The aim was to find the pressure at which the density of Ta2HgMo (Heusler) reached 15.6 g/cm³, within 0.1 g/cm³. Each run was an r2SCAN calculation in the unnamed code. Runs were possible only at 0, 4, 8 and 12 GPa.

The starting point was 0 GPa, where the value came out as 15.4 g/cm³.

The value so far was too low. Since pressure raises the density, the next run used 4 GPa, which gave 15.7 g/cm³.

The result matched the target of 15.6 g/cm³ within the tolerance, and no further runs were made.

Between the runs, interpolation gave about 2.67 GPa as the setting for exactly 15.6 g/cm³.